The task is to find the biaxial strain in the (0001) plane at which the mean nearest-neighbour distance of Nb3RuN4 (P3m1) reaches 2.124 Å, within 0.001 Å. Calculations with PBEsol in VASP answer it. Only -0.75, 0, +0.75 and +1.5 % can be used. Other settings are not available for runs.

The opening run uses 0 %. It yields 2.130 Å. So far the result is too high. Since stretching a crystal usually moves its atoms apart, the search moves to -0.75 %. That run gives 2.124 Å. The target is met. The search ends here, after two runs.